This memo records a search among 12 crystals of space group C2/m for an effective hole mass of 0.6 mₑ within 0.1 mₑ, calculating one candidate at a time with PBEsol in Quantum ESPRESSO 7.5.

For each candidate, band gap is already available from earlier calculations:

| candidate | band gap (eV) |
|---|---|
| Y6TaNbO14 | 3.0 |
| Hf3GeO8 | 2.4 |
| Y5InN6 | 0.6 |
| K3La2YTe6 | 1.4 |
| Cd2As2O7 | 1.6 |
| SrCa3O4 | 3.4 |
| Sc3InN4 | 0.9 |
| K2BrCl | 4.6 |
| LiAu7O4 | 0.4 |
| BaSrMg4Sb4 | 0.9 |
| Zr2HfTiO8 | 2.5 |
| Zr3GeO8 | 2.2 |

For crystals of space group C2/m, earlier results show that those with a larger band gap mostly have a larger effective hole mass. The next candidate is chosen on this basis.

The search starts with Zr2HfTiO8, which gives 2.1 mₑ.

The result is above the target, so the next candidate has a smaller band gap: LiAu7O4, at 0.4 eV. It gives 0.2 mₑ.

Since the value falls short of the target, Sc3InN4 is chosen next for its larger band gap of 0.9 eV. Result: 0.6 mₑ.

This is the crystal sought, and the search ends.